Among 10 crystals that contain silver, I search for a mean nearest-neighbour distance of 2.9639 Å within 0.0200 Å, using r2SCAN in GPAW for one candidate after another. For all candidates, the mean atomic mass is known in advance:

| candidate | structure | mean atomic mass (u) |
|---|---|---|
| AgPt3 | Cu3Au type | 173.3 |
| AgTeSe2 | I4/mmm | 98.4 |
| LiAgGeS3 | P2_1 | 47.3 |
| InAg | R-3m | 111.3 |
| Al3Cu2Ag | Fmm2 | 52.7 |
| Y3AgAs2Te2 | P-4m2 | 97.5 |
| CsKInAgCl6 | F-43m | 60.7 |
| NiCu2Ag3Sn2 | Pmm2 | 93.4 |
| AgI | rock salt | 117.4 |
| AgPt2IrMo4 | Pmm2 | 134.3 |

For crystals that contain silver, a higher mean atomic mass has mostly gone with a larger mean nearest-neighbour distance in earlier results, and this guided my choice.

Al3Cu2Ag comes first, and its mean nearest-neighbour distance is 2.5084 Å. Too low, so next comes AgI with a higher mean atomic mass of 117.4 u, giving 3.0685 Å. A straight line through the last two results puts the target at a mean atomic mass of about 105.3 u. Of the remaining candidates, InAg comes nearest (111.3 u), and it gives 2.9659 Å. With this result, the search is complete. This is the crystal I was after.